# Screening of crystals of space group Pmn2_1 for a specified density

Among 12 crystals of space group Pmn2_1, the crystal with a density of 10.5 g/cm³, within 0.3 g/cm³, was searched for by calculating candidates individually with PBE in GPAW 26.7.0.

The following table gives the known mean atomic mass of each candidate.

\begin{tabular}{lr}
\hline
candidate & mean atomic mass (u) \\
\hline
TiGeO4 & 30.75 \\
OsSnS & 113.67 \\
SrMgB8 & 19.84 \\
HfNF & 70.50 \\
NiPdB & 58.64 \\
FeCoN & 42.93 \\
CoAuGe2 & 100.29 \\
Ir2B3C & 71.48 \\
CuAgAs2S2 & 64.23 \\
Ga2SbAs & 84.03 \\
Si3Ge & 39.22 \\
CoPtW2P2 & 113.94 \\
\hline
\end{tabular}

In previous work on crystals of space group Pmn2_1, crystals with a higher mean atomic mass were found for the most part to have a higher density. This observation informed the order in which candidates were examined.

We began with Ga2SbAs, for which the density was calculated to be 5.2 g/cm³.

To raise the value, a candidate with a higher mean atomic mass was selected. CoPtW2P2, with 113.94 u, gave 14.0 g/cm³.

A straight line through the last two results places the target at a mean atomic mass of about 102.04 u. Of the remaining candidates, CoAuGe2 (100.29 u) comes closest, and it gave 10.4 g/cm³.

As the value lies within the tolerance, this is the crystal sought, found after three runs.